**Screening films that contain sulfur for a crystal with a given ionisation energy**

Target: an ionisation energy of 7.5 eV, with a tolerance of 0.1 eV. Candidates: 9 films that contain sulfur. Each is calculated in turn with r2SCAN+D3(BJ) in VASP. These calculations start from structures that had already been relaxed with r2SCAN.

For each candidate, the band gap from earlier calculations is listed here.

```
candidate          crystal structure    film  band gap (eV)
CdHgS2(100)                   Pca2_1   7.2 Å          1.666
Cd3Se2S(100)                   I-4m2   8.6 Å          1.831
Zn3TeSeS(100)                   Imm2   8.1 Å          2.014
SnSeS(110)                      Imma  10.6 Å          0.853
MgS(10-10)                    P6_3mc  10.4 Å          0.881
Mg3HgSe2S2(11-20)               P3m1   8.3 Å          2.446
Hg2TeS(11-20)                    R3m   8.8 Å          0.995
CaSO4(001)                      Cmcm  14.0 Å          6.383
ZnHgSeS(11-20)                   R3m   8.1 Å          1.549
```

Earlier results for films that contain sulfur point to a trend. A larger band gap mostly comes with a higher ionisation energy, so we pick candidates accordingly.

For Zn3TeSeS(100), the first crystal calculated, the ionisation energy is 5.5 eV. That's too low, so next is a crystal with a larger band gap: CaSO4(001), at 6.383 eV. It gives 7.5 eV. The value is within the tolerance, so the search ends with this crystal after two runs.